To find the pressure at which PtWS4 (P2/m) attains a density of 7.41 g/cm³, within 0.01 g/cm³, we performed a series of r2SCAN+rVV10 calculations with VASP. Since runs are possible only at 0, 0.5, 1 and 1.5 GPa, the answer is restricted to these values.

The search started from 1 GPa, which gives a value of 7.51 g/cm³.

It is known that pressure raises the density. As the current result was too high, this pointed to 0 GPa as the next setting, and the run there gave 7.32 g/cm³.

The straight line defined by the last two results crosses the target at approximately 0.47 GPa, so the next run was made at 0.5 GPa, the nearest available setting. It yields 7.42 g/cm³.

With 7.42 g/cm³ at 0.5 GPa, the target is met, and the search was completed in three runs.